## A crystal with the wanted formation energy among crystals of three elements

The task is to find, among 10 crystals of three elements, one with a formation energy of -1.2263 eV/atom within 0.1000 eV/atom. The formation energy is calculated with PBEsol in VASP 6.6.1, candidate by candidate. Known mean nearest-neighbour distance of the candidates, from earlier calculations:

```
candidate      structure  mean nearest-neighbour distance (Å)
AlAgTe2             Amm2                               2.6435
CoRu4Mo3              C2                               2.4469
BSbO4           I4_1/amd                               1.5790
Ti3Cd2O8            R-3m                               1.9809
Sc3BiO6               R3                               2.0920
YInAu2           Heusler                               2.9800
Co3Ni2Si10          Immm                               2.2952
AgIrRu2             Pmm2                               2.6341
InAuGe      half-Heusler                               2.7688
AlCuCl4            P-42c                               2.1814
```

For crystals of three elements, earlier results link a larger mean nearest-neighbour distance mostly to a higher formation energy. The next candidate is chosen accordingly.

The first candidate is Ti3Cd2O8, with a formation energy of -2.4381 eV/atom. Too low. We move to a larger mean nearest-neighbour distance and take CoRu4Mo3 (2.4469 Å), which gives 0.1362 eV/atom. Linear estimate from the last two results: mean nearest-neighbour distance about 2.2003 Å. Nearest remaining: AlCuCl4, with 2.1814 Å, giving -1.2020 eV/atom. The target of -1.2263 eV/atom is met, and the search ends with this crystal.